There are 12 crystals of space group P-1 to choose from. We want a transverse speed of sound of 4.641 km/s, with a tolerance of 0.100 km/s. VASP 6.6.1 computes one candidate at a time with PBEsol. The volumes per atom below are taken from earlier calculations, one per candidate.

| candidate | volume per atom (Å³) |
|---|---|
| ScTaO4 | 10.819 |
| SiGe2SnO8 | 9.663 |
| TiSiSn2O8 | 10.559 |
| CsKTl2O2 | 25.691 |
| HfTiSn2O8 | 11.796 |
| HfSi2GeO8 | 9.283 |
| SrCaMg2O8 | 11.463 |
| Ti2GeSnO8 | 10.592 |
| PdPtAs4 | 19.452 |
| ZrSi2GeO8 | 9.354 |
| TiSi2GeO8 | 8.851 |
| Si2GeSnO8 | 9.233 |

The choice rests on earlier results for crystals of space group P-1. There, a larger volume per atom mostly comes with a lower transverse speed of sound. We start with SrCaMg2O8. The result is 3.208 km/s. The value is too low. We choose TiSi2GeO8, whose volume per atom is smaller, at 8.851 Å³. It returns 5.706 km/s. The linear estimate from the last two results is a volume per atom of about 9.965 Å³. The closest remaining candidate is SiGe2SnO8, with 9.663 Å³. Its result is 4.670 km/s. That is the crystal we wanted. The search took three runs.